## Finding the pressure that gives CoRuSi2 (P4/mmm) a chosen mean nearest-neighbour distance

Our question concerns CoRuSi2 (P4/mmm): which pressure yields a mean nearest-neighbour distance of 2.405 Å within 0.002 Å? We proceed by running PBEsol calculations in VASP. Since calculations could be done at 0, 3, 6, 9 and 12 GPa only, the question must be answered among these values.

At 0 GPa, the starting point, the result is 2.434 Å. 3 GPa is the next choice: the value is too high, and pressure usually brings the atoms closer together. It yields 2.424 Å. From a straight line through the two latest points, the target should lie at roughly 8.7 GPa. A run at 9 GPa, the nearest setting to this, yields 2.406 Å. We have thus reached 2.405 Å within the tolerance, and the search finishes here.